Finding the biaxial strain in the (0001) plane at which NbWTeSe3 (P3m1) reaches a chosen mean nearest-neighbour distance

We want to know the biaxial strain in the (0001) plane for which the mean nearest-neighbour distance of NbWTeSe3 (P3m1) comes to 2.617 Å within 0.001 Å. Calculations with rev-vdW-DF2, carried out in VASP, will tell us. Only 0, +1, +2 and +3 % are available as settings for the runs, and any answer must be chosen from among them.

Our first run is at 0 %, and it comes out at 2.610 Å.

Our current result is too low, and we know that stretching a crystal usually moves its atoms apart. This tells us which side of the range to search, and the next run, with +2 %, gives 2.624 Å.

If we draw a straight line through the two most recent results, it meets the target near +1.0 %. We therefore run at +1 %, the closest setting we can use, and get 2.617 Å.

This result is within the tolerance, which completes the search.